## The surface energy across films with (11-20) faces: a search for a set value

The aim is to identify, among 16 films with (11-20) faces, a crystal whose surface energy is 1.49 J/m² within 0.08 J/m². Candidates are calculated sequentially with MACE-MPA-0+D3(BJ), using MACE. Earlier calculations give the following values of mean nearest-neighbour distance for the candidates.

```
candidate          crystal structure   film  mean nearest-neighbour distance (Å)
ScGaN2(11-20)                   P3m1  8.5 Å                                 1.94
Cd3Hg2SeS4(11-20)                R3m  6.4 Å                                 2.53
GaInSb2(11-20)                   R3m  6.7 Å                                 2.69
GaAlN2(11-20)                   P3m1  9.4 Å                                 1.87
BaHgO2(11-20)                   R-3m  8.4 Å                                 2.14
HgCdSe2(11-20)                  P3m1  4.4 Å                                 2.61
Mg3Bi2(11-20)                  P-3m1  7.0 Å                                 2.93
LiNbO2(11-20)               P6_3/mmc  7.2 Å                                 2.02
MgZnPI(11-20)                   P3m1  6.4 Å                                 2.40
TiSiC2(11-20)                   P3m1  8.1 Å                                 1.86
InP(11-20)                  wurtzite  4.2 Å                                 2.49
CdHgSeS(11-20)                   R3m  4.2 Å                                 2.53
Li2TaNbO6(11-20)                 R-3  7.7 Å                                 1.94
In5Sb2AsP2(11-20)                R3m  8.7 Å                                 2.62
MgHgO2(11-20)                   P3m1  8.4 Å                                 2.03
AlInAs2(11-20)                   R3m  6.3 Å                                 2.48
```

Among films with (11-20) faces, a larger mean nearest-neighbour distance has in earlier results mostly gone with a lower surface energy, and the choice is made accordingly.

BaHgO2(11-20) is calculated first. Its surface energy is 0.54 J/m². Since the value falls short of the target, the search moves to a smaller mean nearest-neighbour distance and takes TiSiC2(11-20) (1.86 Å). Its result is 2.40 J/m². Joining the two latest results by a straight line gives a mean nearest-neighbour distance of roughly 2.00 Å for the target. Among those left, LiNbO2(11-20), with 2.02 Å, lies nearest. Its result is 1.99 J/m². As the result lies above the target, MgHgO2(11-20) is chosen next for its larger mean nearest-neighbour distance of 2.03 Å. It yields 0.72 J/m². With a target of 1.49 J/m², the search yields no match after four runs. The results and the guiding rule indicate a mean nearest-neighbour distance between 2.02 Å and 2.03 Å for the wanted crystal, but the untried candidates all lie outside this interval. The result nearest to it was that of LiNbO2(11-20), 1.99 J/m².